This search looked for a crystal among 12 crystals that contain gallium with a band gap of 1.76 eV, within 0.06 eV. The band gap was computed one candidate at a time, with MS2 in GPAW. Before the search, the formation energy of each candidate was collected from earlier calculations:

| candidate | structure | formation energy (eV/atom) |
|---|---|---|
| GaB2P3 | I-4m2 | -0.2761 |
| GaSb | wurtzite | -0.1252 |
| GaP | wurtzite | -0.4015 |
| Al2GaAsP2 | Imm2 | -0.6054 |
| LiGaC | P6_3/mmc | 0.3471 |
| GaP | rock salt | 0.0125 |
| Ga4SeC2S | I-4 | -0.0786 |
| GaIn2BP4 | P-4m2 | -0.0741 |
| AlGaInAsP2 | Pmm2 | -0.4329 |
| GaInN2 | P-4m2 | -0.1463 |
| AlGa3P4 | P-43m | -0.5004 |
| GaP | R-3m | -0.2766 |

Earlier results for crystals that contain gallium showed that those with a higher formation energy mostly had a smaller band gap, and this was used to guide the choice of candidates.

The search began with LiGaC. Its band gap came out as 1.37 eV.

This was too low, so a crystal with a lower formation energy was chosen next: GaIn2BP4, whose formation energy was -0.0741 eV/atom. It gave 0.88 eV.

With GaIn2BP4, the value moved away from the target instead of toward it. This showed that the formation energy alone did not decide the result, and the search was continued. To bring the value up, a candidate with a lower formation energy was needed. The choice was GaP (wurtzite), at -0.4015 eV/atom, and its result was 1.78 eV.

This was the crystal that was being looked for, so the search ended.